Adjusting the biaxial strain in the (0001) plane to reach a set minimum optical phonon frequency in Cu2TeSe (P-6m2)

We sought the biaxial strain in the (0001) plane at which the minimum optical phonon frequency of Cu2TeSe (P-6m2) reaches 98.10 cm⁻¹ to within 1.00 cm⁻¹, using revPBE calculations in SIESTA. Runs are available at -3, -2, -1 and 0 % and at no other settings.

At 0 %, the initial run gave a value of 73.99 cm⁻¹. The result at the limiting setting was too low, which left a single direction open for the search. The value obtained with -1 % was 87.26 cm⁻¹. The last two results, joined by a straight line, point to about -1.8 %. A calculation at the nearest available setting, -2 %, gave 91.22 cm⁻¹. From a linear estimate through the last two runs, the target should be reached at roughly -3.7 %. At -3 %, the closest accessible setting, the value was 97.58 cm⁻¹. With this value inside the tolerance, the search was concluded.